A target volume per atom among crystals of three elements

Which of 16 crystals of three elements reaches a volume per atom of 21.7 Å³, within 0.4 Å³? To answer this, the volume per atom is computed with PBE in VASP for one candidate at a time.

The mean atomic mass of every candidate is already known and is listed in the table below.

| candidate | mean atomic mass (u) |
|---|---|
| PdIrSi2 (Pmm2) | 88.7 |
| Al3As3N8 (Pm) | 29.8 |
| GaInN2 (P6_3mc) | 53.1 |
| LiAl2Ir (Heusler) | 63.3 |
| HfSi7C8 (P3m1) | 29.4 |
| Zr3Hf2O10 (I4/mmm) | 52.7 |
| LuCr4Si2 (Pnnm) | 62.7 |
| Ag2ClF (P4/mmm) | 67.5 |
| InNi4Ge (P-6m2) | 70.4 |
| LuPdGe (P6_3mc) | 118.0 |
| Mg6Fe16P7 (Fm-3m) | 43.3 |
| Tm3Co8Sn4 (P6_3mc) | 96.9 |
| BaFe4B (Pnma) | 61.9 |
| Co2CuSe4 (spinel) | 71.0 |
| HfSi5C6 (P3m1) | 32.6 |
| CsCd4As3 (P4/mmm) | 100.9 |

For crystals of three elements, a higher mean atomic mass has mostly been found together with a larger volume per atom in earlier results. The search uses this to decide which candidate to calculate next. The search starts with PdIrSi2, and the calculation gives 14.1 Å³. With the last result too low, CsCd4As3 is chosen next for its higher mean atomic mass of 100.9 u. Its calculation gives 29.0 Å³. A linear estimate based on the last two results points to a mean atomic mass of about 94.9 u, so Tm3Co8Sn4, whose mean atomic mass of 96.9 u is nearest among those left, is calculated next. It gives 16.7 Å³. After three runs, the workflow stops without a crystal that meets the target of 21.7 Å³. The results and the search rule both point to a mean atomic mass between 96.9 u and 100.9 u, but no candidate left untried lies there. Of the crystals computed, Tm3Co8Sn4 came nearest, with 16.7 Å³.